The question here is at which pressure the minimum direct gap of Sn2TeS3 (C2) reaches 2.66 eV, within 0.02 eV. We'll answer it with B3PW91 calculations in PySCF 2.15.1. For the structures, we started from ones relaxed with r2SCAN. Keep in mind that the choices are 0, 0.5, 1 and 1.5 GPa. We can't do a run at any other setting.

We start at 0 GPa and get 2.76 eV. Here the first run already used the outermost setting and landed too high. With only one side left to try, we take 1 GPa, and the result is 2.53 eV.

From a straight line through the last two runs, the target should be around 0.43 GPa. We run at 0.5 GPa, the nearest available setting, and get 2.65 eV. This is close enough to 2.66 eV, within the tolerance, so the search is done after three runs.

Putting all of those runs in one place, in order, gives the following table.

```
pressure (GPa)	minimum direct gap (eV)
0	2.76
1	2.53
0.5	2.65
```